### Selection of a crystal with a target lattice parameter a from crystals with the rock-salt structure

Among 12 crystals with the rock-salt structure, the one with a lattice parameter a of 5.231 Å, within 0.050 Å, was sought. The lattice parameter a was calculated for one candidate at a time with revPBE in the unnamed plane-wave code. The mean atomic mass of each candidate is already known and is listed below.

```
candidate  mean atomic mass (u)
InTe                        121
LiCl                         21
TlBr                        142
SnAs                         97
LaP                          85
FeO                          36
ScS                          39
AgBr                         94
GeSe                         76
BaO                          77
LaTe                        133
PbSe                        143
```

The selection was guided by earlier results for crystals with the rock-salt structure, in which a higher mean atomic mass is mostly accompanied by a larger lattice parameter a. A value of 6.274 Å was obtained for the first candidate, PbSe. Too high a result led to the choice of a crystal with a lower mean atomic mass, namely BaO (77 u), which yielded 5.623 Å. A straight line through the last two results indicates a mean atomic mass near 37 u. Among those left, FeO (36 u) is nearest and gave 4.341 Å. Drawing a straight line through the last two results gives a mean atomic mass of about 64 u. Calculation of GeSe, the nearest remaining candidate at 76 u, yielded 5.705 Å. The target having been exceeded, ScS was chosen for its lower mean atomic mass of 39 u. Its calculation gave 5.254 Å. Since the result corresponds to the target of 5.231 Å, this crystal was taken as the one sought.